The maximum zone-centre phonon frequency without LO shift of GaIn2As3 (I-4m2) is to reach 244.65 cm⁻¹ within 0.50 cm⁻¹. The biaxial strain in the (001) plane needed is found by calculations with PBE in GPAW. The available settings are limited to -2.4, -1.6, -0.8 and 0 %.

At -0.8 % the value is 238.27 cm⁻¹. Too low. One run does not show which way to go, so a second run at -2.4 %: 244.96 cm⁻¹. That matches 244.65 cm⁻¹ within tolerance, and the search stops here, after two runs.